We look for a crystal with a minimum direct gap of 1.350 eV, allowing 0.100 eV, among 10 crystals of space group R-3m. One candidate at a time is calculated with LDA in Elk. All structures were first relaxed with PBEsol. Only then were the listed properties calculated, with a different method.

The mean atomic mass of each candidate is already known and is listed in the table below.

```json
[
  {"candidate": "LaOF", "mean atomic mass (u)": 58.0},
  {"candidate": "Ca2PCl", "mean atomic mass (u)": 36.6},
  {"candidate": "Ca2PBr", "mean atomic mass (u)": 47.8},
  {"candidate": "AgBiS2", "mean atomic mass (u)": 95.2},
  {"candidate": "Cs2O", "mean atomic mass (u)": 93.9},
  {"candidate": "RbLaS2", "mean atomic mass (u)": 72.1},
  {"candidate": "LiSbTe2", "mean atomic mass (u)": 96.0},
  {"candidate": "GaAlN2", "mean atomic mass (u)": 31.2},
  {"candidate": "Ca2PI", "mean atomic mass (u)": 59.5},
  {"candidate": "LiAlO2", "mean atomic mass (u)": 16.5}
]
```

Earlier data on crystals of space group R-3m show a tendency that helps here. Those with a higher mean atomic mass mostly have a smaller minimum direct gap, and the next candidate is chosen accordingly.

1. First calculated is Ca2PBr, and the result is 1.647 eV.
2. The value is too high. A higher mean atomic mass should help, so LaOF (58.0 u) is next. Its result is 4.161 eV.
3. The rule of thumb fails for LaOF, whose result lies further from the target. Something besides the mean atomic mass plays a part, and the search continues. Since the result lies above the target, we turn to a crystal with a higher mean atomic mass. This is LiSbTe2, at 96.0 u, and it gives 0.697 eV.
4. A linear estimate through the last two results gives a mean atomic mass of about 88.8 u. Next is Cs2O, with 93.9 u, the closest among the remaining candidates. The result is 1.398 eV.

That is within the tolerance of the target, and this crystal is the one we wanted.